To find the strain along [001] under uniaxial stress at which the effective hole mass of Sb2S3 (Pnma) comes to 0.642 mₑ within 0.020 mₑ, we ran r2SCAN+D3(BJ) calculations in VASP 6.6.1. Calculations could be set up at -1.5, -0.75, 0, +0.75 and +1.5 % and at no other settings.

A first run was made at +0.75 % and gave 0.611 mₑ. Because the value was too low and one run gave no direction, we made a second run at +1.5 %. It came out at 0.591 mₑ. A straight line through the last two runs reached the target at about -0.41 %. The nearest available setting was -0.75 %, which gave 0.729 mₑ. The target was bracketed by -0.75 % and +0.75 %. We ran 0 % next, between the two, and obtained 0.652 mₑ. That result met the target of 0.642 mₑ, and no further runs were made. Interpolating between the runs put the exact value of 0.642 mₑ at about +0.183 %.